This search looked for the share of C replaced by B that gave Si3Ge2C (Cm) a lattice parameter a of 12.17 Å, within 0.01 Å. The lattice parameter a was calculated with r2SCAN, using the unnamed code. Runs were possible only at the settings 0, 8.33, 16.67 and 25 %, so the calculations were limited to these values.

A first run was made at 16.67 %. It gave 12.22 Å.

The value was above the target. Since one run could not show the direction, a second run was made at 25 %, which gave 12.26 Å.

A linear estimate from the last two runs put the target at about 6.3 %. The closest setting available was 8.33 %, and the run there gave 12.16 Å.

This result was close enough to the target of 12.17 Å, and the search was stopped after three runs.